Candidates among crystals that contain silicon with a prescribed maximum zone-centre phonon frequency without LO shift

A crystal with a maximum zone-centre phonon frequency without LO shift of 577 cm⁻¹, to within 20 cm⁻¹, is to be found among 15 crystals that contain silicon. Each candidate is calculated in turn with PBE in VASP 6.6.1.

Earlier calculations provide the mean nearest-neighbour distance of every candidate. The values are shown below.

| candidate | mean nearest-neighbour distance (Å) |
|---|---|
| TiSi3O8 (Immm) | 1.80 |
| HfSi2 (I4/mmm) | 2.68 |
| Pt3IrSi4 (Pm) | 2.43 |
| Si2GeSnO8 (C2) | 1.67 |
| Si6GeSn (P-42m) | 2.42 |
| NiPdSi2 (Pmn2_1) | 2.36 |
| ZrSi5N8 (R-3m) | 1.85 |
| Pt2Si (I4/mmm) | 2.49 |
| SiSn (Fmmm) | 2.54 |
| SiGeSn2O8 (Cmm2) | 1.89 |
| HfSiCN (P4/mmm) | 2.16 |
| SiSn (C2/c) | 2.51 |
| Si7GeC8 (P3m1) | 1.90 |
| ZrHfSi2O8 (I-4) | 1.75 |
| TiNiSi (half-Heusler) | 2.41 |

A trend known from earlier results for crystals that contain silicon was used: a larger mean nearest-neighbour distance mostly goes with a lower maximum zone-centre phonon frequency without LO shift.

ZrSi5N8 is calculated first. A maximum zone-centre phonon frequency without LO shift of 912 cm⁻¹ is obtained. With the result too high, HfSiCN is taken next, as its mean nearest-neighbour distance of 2.16 Å is larger. It gives 588 cm⁻¹. The target 577 cm⁻¹ is thereby met, so this crystal was taken as the one looked for.